The task is to find which of 11 films that contain boron has an ionisation energy of 5.7 eV, within 0.1 eV. The ionisation energy is computed with r2SCAN in GPAW, one candidate at a time. For each candidate we already have the band gap from previous calculations, as listed here:

```
candidate	crystal structure	film	band gap (eV)
SrB6(311)	Pm-3m	5.0 Å	0.22
NaBF4(100)	Cmcm	6.8 Å	8.95
BN(10-10)	wurtzite	4.4 Å	5.06
AlBSbN(11-20)	P3m1	6.8 Å	0.64
Zn2AgBO4(100)	I-42m	11.8 Å	1.06
AlBSb2(11-20)	R3m	8.0 Å	0.60
B4PN3(010)	Cm	6.8 Å	1.62
Al2In2BP5(010)	Cm	7.7 Å	1.49
B3SbAs2(010)	Imm2	20.9 Å	0.17
BSb(110)	zinc blende	7.4 Å	0.38
AlGaBAs3(11-20)	P3m1	5.8 Å	0.53
```

We rely on a trend seen earlier for films that contain boron: where the band gap is larger, the ionisation energy is mostly higher as well. This helps decide which candidate comes next.

The calculation for B3SbAs2(010), our first candidate, returns 4.8 eV. That is below the target, so the next candidate should have a larger band gap: B4PN3(010), whose band gap is 1.62 eV. It gives 5.9 eV. The last two results, joined by a straight line, indicate a band gap of about 1.36 eV. The next candidate is therefore Al2In2BP5(010), whose band gap of 1.49 eV is closest, and the calculation gives 5.6 eV. This is close enough to the target, and the search among the candidates ends here after three runs.